Searching crystals of four elements for a chosen mean nearest-neighbour distance

Among 11 crystals of four elements, find one with a mean nearest-neighbour distance of 1.9621 Å to within 0.0300 Å. Each candidate needs its own vdW-DF calculation in SIESTA 5.4.2.

The table below gives the known mean atomic mass of each candidate.

```
candidate	structure	mean atomic mass (u)
CsK3I2Br2	I4/mmm	83.0
Ti2BiSbO6	Cm	52.2
KLaHf2O6	I-42m	63.1
Sr2HfRuO6	I4/m	55.1
Sc3AlInN5	Cm	34.7
ScAl2InO6	Imm2	31.0
Sr2ZrTiO6	Fm-3m	41.0
CaVAsO6	Cm	29.1
Ti2NiCu3W2	I4mm	89.1
Ca2ScNbO6	P4/mmm	31.4
Li2Mn3SbO8	C2/m	30.6
```

In crystals of four elements, mean atomic mass and mean nearest-neighbour distance mostly move together. Those with a higher mean atomic mass tend to have a larger mean nearest-neighbour distance. We choose with this in mind.

We begin with Ca2ScNbO6. It gives 2.1365 Å. A lower mean atomic mass should bring the value down. So we try CaVAsO6, at 29.1 u. The result is 1.8132 Å. The result is below the target. We move to ScAl2InO6, with a higher mean atomic mass of 31.0 u. Its result is 1.9625 Å. This is the crystal we were looking for.